From 14 crystals of space group Amm2, a crystal with a maximum zone-centre phonon frequency without LO shift of 433.6 cm⁻¹, within 20.0 cm⁻¹, is to be found. Candidates are calculated singly with PBE in VASP 6.6.1.

The volume per atom of each candidate is known from earlier calculations and is listed below.

| candidate | volume per atom (Å³) |
|---|---|
| Ga3AlAs4 | 23.7 |
| Mg2ZrTiO6 | 13.9 |
| SiGe7 | 23.3 |
| MgCd2HgS4 | 25.5 |
| RbTaO3 | 13.7 |
| AlGa3SbP3 | 23.1 |
| LiTaO3 | 12.6 |
| NaTaO3 | 12.6 |
| KTaO3 | 13.1 |
| PbTiO3 | 13.0 |
| Al2Ga2AsP3 | 21.5 |
| SiPN3 | 11.0 |
| Sr2TiPbO6 | 14.5 |
| CoNiB2 | 7.9 |

Earlier results for crystals of space group Amm2 show that those with a larger volume per atom mostly have a lower maximum zone-centre phonon frequency without LO shift. This is used to guide the choice of candidates.

KTaO3 is calculated first, giving 517.6 cm⁻¹. Too high. A larger volume per atom is chosen next, that of Sr2TiPbO6 (14.5 Å³), which yields 693.2 cm⁻¹. The result for Sr2TiPbO6 moved away from the target, against the rule of thumb, so the volume per atom is not all that counts. The search is continued. Since the value is too high, AlGa3SbP3 is calculated next for its larger volume per atom of 23.1 Å³. The result is 428.4 cm⁻¹. The search among the crystals ends here, since this one fulfils the condition.